Which of 11 elemental crystals has a Fermi velocity of 5.04 ×10⁵ m/s, within 0.20 ×10⁵ m/s? We calculated the Fermi velocity one candidate at a time with r2SCAN-L in VASP.

For each candidate the mean nearest-neighbour distance is already known from earlier calculations:

| candidate | structure | mean nearest-neighbour distance (Å) |
|---|---|---|
| Ir | hcp | 2.74 |
| Mo | fcc | 2.83 |
| Ir | P4_2/mnm | 2.68 |
| Li | hcp | 3.03 |
| Mo | hcp | 2.75 |
| Sn | I4_1/amd | 3.06 |
| Ru | Fmm2 | 2.60 |
| Rh | R-3m | 2.70 |
| Rh | bcc | 2.66 |
| Li | R-3m | 2.99 |
| Ru | bcc | 2.64 |

The choice is guided by earlier results for elemental crystals, in which a larger mean nearest-neighbour distance mostly came with a higher Fermi velocity. Starting with Ir (P4_2/mnm), we obtain 3.53 ×10⁵ m/s. The result is under the target, so the next choice was Mo (hcp), with its larger mean nearest-neighbour distance of 2.75 Å. It gives 5.05 ×10⁵ m/s. This is within the tolerance, so the crystal sought has been found after two runs.